## Setting the mean nearest-neighbour distance of TaW (Amm2) by strain along [100] under uniaxial stress

The goal is the strain along [100] under uniaxial stress at which TaW (Amm2) has a mean nearest-neighbour distance of 2.769 Å, to within 0.001 Å. Each run uses PET-OMat-S in UPET. The choice of setting is limited to -2.4, -1.2, 0, +1.2 and +2.4 %.

We start at 0 % and get 2.765 Å. The result is too low, and stretching a crystal usually moves its atoms apart. So +2.4 % is the next setting. It yields 2.774 Å. Assuming a straight line through the last two runs, the target falls at about +1.1 %. The nearest setting, +1.2 %, gives 2.769 Å. This meets the target, 2.769 Å, within the tolerance. The search took three runs.